Among 12 films with (11-20) faces, we look for one whose density of states near the Fermi level is 0.888 states/eV per atom, to within 0.030 states/eV per atom. Each candidate is calculated separately with PBEsol, using Quantum ESPRESSO 7.5. Earlier calculations provide the mean nearest-neighbour distance of every candidate, which we collect here.

| candidate | crystal structure | film | mean nearest-neighbour distance (Å) |
|---|---|---|---|
| ZrTi2WC4(11-20) | R-3m | 4.7 Å | 2.11 |
| PdS(11-20) | NiAs type | 5.4 Å | 2.40 |
| TiAlN2(11-20) | R-3m | 7.2 Å | 1.99 |
| Nb3VN4(11-20) | P-6m2 | 7.3 Å | 2.05 |
| PtRh(11-20) | R-3m | 9.5 Å | 2.64 |
| ZrTi2CN2(11-20) | P3m1 | 6.2 Å | 2.02 |
| WMo6(11-20) | R-3 | 5.9 Å | 2.58 |
| HfMoN2(11-20) | P-6m2 | 5.4 Å | 2.09 |
| MoP(11-20) | P6_3/mmc | 6.4 Å | 2.36 |
| TaVN2(11-20) | P-6m2 | 5.7 Å | 1.99 |
| YTaBe2Si2(11-20) | P-3m1 | 3.7 Å | 2.37 |
| HfNb2N3(11-20) | – | 9 Å, Hf at the surface | 2.15 |

The choice is guided by what earlier results show for films with (11-20) faces. Within this group, a larger mean nearest-neighbour distance mostly comes with a higher density of states near the Fermi level.

The first candidate is ZrTi2WC4(11-20), and its density of states near the Fermi level comes out as 0.527 states/eV per atom. This is too low, so we turn to a crystal with a larger mean nearest-neighbour distance: MoP(11-20), whose mean nearest-neighbour distance is 2.36 Å. It gives 0.872 states/eV per atom. Since this falls within the tolerance, this crystal is the answer, found after two runs.